Selecting by maximum zone-centre phonon frequency without LO shift among crystals that contain silicon

The task is to identify, from 10 crystals that contain silicon, a crystal whose maximum zone-centre phonon frequency without LO shift equals 443.5 cm⁻¹ within 20.0 cm⁻¹. I proceed candidate by candidate, calculating the maximum zone-centre phonon frequency without LO shift with PET-OMat-S in UPET 0.3.1. The following table shows the mean atomic mass for each candidate, known in advance.

```
candidate,structure,mean atomic mass (u)
CaSi2,P4_132,32
Zr3CoNi4Si4,Pm,57
MgSi2GeN4,I-4,26
Mg2SiGeN4,Pc,26
Hf2SiPb,Pmn2_1,148
Pt2Si,antifluorite,139
HfNiSi,half-Heusler,88
HfCo2Si,P4/mmm,81
SiGe,I-4m2,50
Ni3IrSi4,R3,60
```

For crystals that contain silicon, previous results indicate that the maximum zone-centre phonon frequency without LO shift is mostly lower when the mean atomic mass is higher. This tells me which candidate to take next.

I began with HfCo2Si, for which the maximum zone-centre phonon frequency without LO shift comes out as 335.6 cm⁻¹.

As the value is too low, I went on to Ni3IrSi4, whose mean atomic mass of 60 u is lower. The calculation gives 379.9 cm⁻¹.

From the last two results, a linear estimate gives a mean atomic mass of about 30 u for the target. The candidate left with the closest mean atomic mass is CaSi2 (32 u), and it gives 438.8 cm⁻¹.

That matches the target of 443.5 cm⁻¹, and the search among the crystals is complete.